## Locating a specified band gap among crystals of space group P-3m1

For 9 crystals of space group P-3m1, the band gap is calculated with HSE06 in VASP 6.6.1, candidate by candidate, until one reaches 10.0 eV within 0.2 eV. The crystal structures were relaxed beforehand with a different method, PBEsol. The known mean atomic mass of the candidates is as follows.

| candidate | mean atomic mass (u) |
|---|---|
| CuAg2Br3 | 86.50 |
| Rb2PtC2 | 78.01 |
| BaSr2Zr3O9 | 48.68 |
| YF3 | 36.48 |
| Sr3SeS2 | 67.66 |
| LaLuO3 | 72.38 |
| BaSr2Hf3O9 | 66.14 |
| Rb4TiPtCl12 | 56.12 |
| BaSr2Ti3O9 | 40.01 |

Earlier results for crystals of space group P-3m1 show that those with a higher mean atomic mass mostly have a smaller band gap. The search uses this to choose the next candidate.

For BaSr2Hf3O9, the first candidate, the result is 5.2 eV. The result lies below the target. Next is YF3, whose mean atomic mass of 36.48 u is lower, and the calculation gives 9.9 eV. With this value inside the tolerance, the crystal is the one sought, and the workflow finishes after two runs.